The goal is to find, among 10 crystals of space group Cmmm, a crystal whose formation energy is -1.22 eV/atom to within 0.10 eV/atom. The formation energy was computed with LDA in VASP, candidate by candidate.

Earlier calculations give the following volume per atom for the candidates:

```
candidate  volume per atom (Å³)
V2WMoO8                  10.036
Nb2O5                    13.486
Ti4CN3                    9.273
MgZnF4                   10.758
ZrSiO4                   10.109
InMoO4                   11.741
Ta4Si3Ge                 15.437
VFeO4                     8.885
ZrTi2N                   14.356
In3Ni2Pd                 17.327
```

Among crystals of space group Cmmm, the earlier data show volume per atom and formation energy mostly rising together: a larger volume per atom usually means a higher formation energy. The choice of candidates follows that.

I started with In3Ni2Pd, which gives -0.32 eV/atom. That's above the target. Next is Ta4Si3Ge, whose volume per atom is smaller at 15.437 Å³, and it gives -0.24 eV/atom. Ta4Si3Ge went in the opposite direction to what the volume per atom suggested, so the volume per atom is only a rough guide. Since the result is above the target, I picked a crystal with a smaller volume per atom, Nb2O5 with 13.486 Å³, and got -3.03 eV/atom. The linear estimate from the last two results is a volume per atom of about 14.752 Å³. ZrTi2N comes closest among those left, with 14.356 Å³, and gives -1.23 eV/atom. It's within the tolerance, so this is the one. Total: four runs.